The search covers 11 crystals that contain tin. Target: a formation energy of −0.4788 eV/atom, within 0.1000 eV/atom. Each run is one MACE-MPA-0 calculation in MACE 0.3.16 for one candidate. We already know the volume per atom of every candidate from earlier calculations. Here they are.

```
candidate    structure  volume per atom (Å³)
Ca2HfSnO6         I4/m                13.101
Hf2Si3Sn2C3        R3m                16.415
Zr2GeSnO8         Amm2                11.545
Ni4CuAuSn2        R-3m                14.102
Zn4Ge3SnO12         Cm                15.428
NiSn         NiAs type                17.662
Sn3SeS2          P-3m1                26.002
CdSnO3             R-3                13.527
Si3Sn             P3m1                23.956
GeSnO4            Pmmm                11.237
La2SnPbO6       P4/mmm                15.636
```

Earlier results for crystals that contain tin show that a larger volume per atom mostly goes with a higher formation energy. This guides the choice.

The first candidate is La2SnPbO6. Its formation energy comes out at −1.9862 eV/atom.

Since the result is too low, we choose a crystal with a larger volume per atom. This is Sn3SeS2, at 26.002 Å³. Its result is −0.4107 eV/atom.

This is the crystal we wanted. It took two runs.